To find the biaxial strain in the (001) plane at which the band gap of Na4BrCl3 (Pm-3m) comes to 5.549 eV within 0.020 eV, we ran r2SCAN+D3(BJ) calculations in VASP. Only the settings 0, +1.5, +3 and +4.5 % were available for the runs.

A first run was made at 0 % and gave 5.803 eV.

After the first run at the end of the range gave too high a value, the only settings left were on one side of it. We ran +3 % next. The result was 5.597 eV.

The direction was right, but the step fell short. We went further, to +4.5 %, and got 5.500 eV.

The search ended without a match. The target of 5.549 eV lay between the results for +3 % and +4.5 %, which are adjacent settings, yet both missed the tolerance. +3 % came closest at 5.597 eV. Linear interpolation put the target at about +3.7 %.